## Adjusting the biaxial strain in the (100) plane to obtain a given maximum zone-centre phonon frequency without LO shift in Sr2PdO3 (Immm)

This section describes how I searched for the biaxial strain in the (100) plane at which the maximum zone-centre phonon frequency without LO shift of Sr2PdO3 (Immm) equals 677.4 cm⁻¹ within 6.0 cm⁻¹, with calculations at the r2SCAN level in VASP. Only -1.5, -0.75, 0, +0.75 and +1.5 % can be used as settings.

The first run, at 0 %, gives 627.7 cm⁻¹.

Because the result is too low and a single point gives no direction, the next run was at -0.75 %. It yields 659.5 cm⁻¹.

A linear estimate from the last two points gives about -1.17 %, so I chose the nearest available setting, -1.5 %. This yields 691.9 cm⁻¹.

The neighbouring settings -1.5 % and -0.75 % give results on either side of the target of 677.4 cm⁻¹, and no setting between them is available. Neither result lies within the tolerance. The closest is -1.5 %, with 691.9 cm⁻¹, and a straight line through both results meets the target near -1.16 %.